In this exercise we ask at which biaxial strain in the (110) plane the mean nearest-neighbour distance of Ge2SnPb (P-4m2) reaches 2.681 Å, within 0.001 Å. We answer it with MACE-MPA-0 calculations in MACE. The available settings are limited to -1.5, -1, -0.5 and 0 %.

As a starting point we take 0 %, which gives 2.688 Å. So far the result is too high. Here it helps that stretching a crystal usually moves its atoms apart. Following that, we move to -0.5 %, which gives 2.685 Å. Drawing a straight line through the last two points, we expect the target near -1.17 %. We run the closest setting, -1 %, and get 2.681 Å. The result falls within the tolerance, so the search is finished after three runs.